**Crystals of space group R3m screened for a given volume per atom**

The question was which of 12 crystals of space group R3m would give a volume per atom of 13.7 Å³, with a tolerance of 0.6 Å³. Candidates were calculated one after the other with optB88-vdW in CP2K. The known mean atomic mass of each candidate is given below.

| candidate | mean atomic mass (u) |
|---|---|
| Hf2Si3C5 | 50.13 |
| SrPbSbI | 135.87 |
| B4Sb2PN | 41.47 |
| Si4GeC5 | 24.50 |
| ZnPbS2 | 84.17 |
| Hg3Pt2Sn | 185.11 |
| ReMoS4 | 68.40 |
| HfTaCN | 96.36 |
| GePb6C7 | 99.99 |
| NaYI2F2 | 67.28 |
| TiWC | 81.24 |
| WSeS | 98.29 |

Previous results for crystals of space group R3m pointed to a larger volume per atom in those with a higher mean atomic mass, and this served as the guide for the search.

1. First, WSeS was calculated, giving a volume per atom of 19.8 Å³.
2. The result was above the target, and we moved to a lower mean atomic mass with NaYI2F2 (67.28 u), which gave 26.4 Å³.
3. NaYI2F2 did not follow the rule of thumb, and its result ended further from the target. The mean atomic mass therefore did not fully decide the outcome, and we carried on. Because the last result was too high, Si4GeC5, with a lower mean atomic mass of 24.50 u, was calculated next and gave 11.2 Å³.
4. The last two results, joined by a straight line, suggested a mean atomic mass of about 31.54 u. The next run was therefore for B4Sb2PN, at 41.47 u, and gave 14.0 Å³.

This was the crystal we had been looking for, and the search ended there.